We search 13 crystals that contain phosphorus for an effective electron mass of 0.29 mₑ, with a tolerance of 0.02 mₑ, calculating one candidate at a time with PBE in PySCF. The geometries come from an earlier relaxation with PBEsol.

The following table gives the minimum direct gap for each candidate, as found in earlier calculations.

```
candidate          minimum direct gap (eV)
Ca3PF3 (Pm-3m)                        2.27
Al3SbAsP (P3m1)                       0.66
Ca3PCl3 (Pm-3m)                       1.83
AlInAsP (Pmm2)                        1.09
YZnAgP2 (P3m1)                        0.78
Li3P (Fm-3m)                          3.35
Al6As5P (P3m1)                        2.01
Al6SbAs2P3 (C2)                       1.20
Al3InAs2P2 (Pmm2)                     1.39
Al4As3P (Pmm2)                        1.53
AlBSbP (P3m1)                         1.28
Ga2AsP (P3m1)                         0.87
Ca3PH3 (Pm-3m)                        2.79
```

To guide the choice, we rely on earlier results for crystals that contain phosphorus: where the minimum direct gap is larger, the effective electron mass is mostly larger as well.

1. The first candidate is AlInAsP, whose effective electron mass comes out at 0.11 mₑ.
2. This is too low, so the next candidate should have a larger minimum direct gap: Al6As5P, with 2.01 eV. It gives 0.38 mₑ.
3. A linear estimate from the last two results suggests a minimum direct gap of about 1.70 eV. Among those left, Ca3PCl3 is nearest, with 1.83 eV. Its result is 0.41 mₑ.
4. The result for Ca3PCl3 moved away from the target, against the rule of thumb, so the minimum direct gap is not all that matters. The search continues. To bring the value down, we pick a crystal with a smaller minimum direct gap: Al6SbAs2P3, at 1.20 eV. This gives 0.28 mₑ.

As this falls within the tolerance, the search ends with this crystal, after four runs in total.